The question is at which share of Sc replaced by Y the lattice parameter c of ScAlInN3 (P3m1) reaches 7.82 Å, within 0.01 Å. Calculations with r2SCAN in the unnamed plane-wave code are used to answer it. Calculations are available only at 0, 25, 50, 75 and 100 %.

A first run at 75 % gives 7.78 Å. The result lies below the target. A single run gives no direction, so the next run is at 100 %. This yields 7.83 Å. This lies within the tolerance of the target, and the search ends.